Screening films with (100) faces for a target band gap

This search covers 9 films with (100) faces. The target band gap is 1.497 eV, with a tolerance of 0.090 eV. One candidate at a time is calculated with PBE, using the unnamed code.

We already have the mean nearest-neighbour distance of each candidate from earlier calculations. The values are as follows.

```
candidate,crystal structure,film,mean nearest-neighbour distance (Å)
CuAsS(100),Pnma,11.4 Å,2.2666
LaNi2SiSn(100),I4mm,6.4 Å,2.4410
Mg4Zn3O7(100),C2/m,9.5 Å,2.0437
Ag3Sn(100),Pmmn,9.8 Å,2.9655
SiGeO4(100),Cmmm,12.3 Å,1.7820
HfGeO4(100),Cmmm,6.6 Å,1.8984
GaIn4Bi3As2(100),I-4m2,9.2 Å,2.7620
Hf4CdPt(100),C2/m,5.8 Å,2.8724
Al4GaP5(100),Imm2,3.9 Å,2.3006
```

Earlier results for films with (100) faces help here. In them, mean nearest-neighbour distance and band gap mostly move in opposite directions. The choice of candidate follows from this. We start with Hf4CdPt(100). The calculation gives 0.000 eV. This is below the target. A smaller mean nearest-neighbour distance should help. CuAsS(100) has a mean nearest-neighbour distance of 2.2666 Å, and its result is 0.224 eV. The result is too low. The search moves to a smaller mean nearest-neighbour distance. The next candidate is HfGeO4(100), at 1.8984 Å. It yields 1.619 eV. A straight line through the last two results puts the target at a mean nearest-neighbour distance of about 1.9306 Å. Among the remaining candidates, Mg4Zn3O7(100) comes nearest, at 2.0437 Å. It gives 1.550 eV. This crystal meets the target within the tolerance. No further candidates are needed.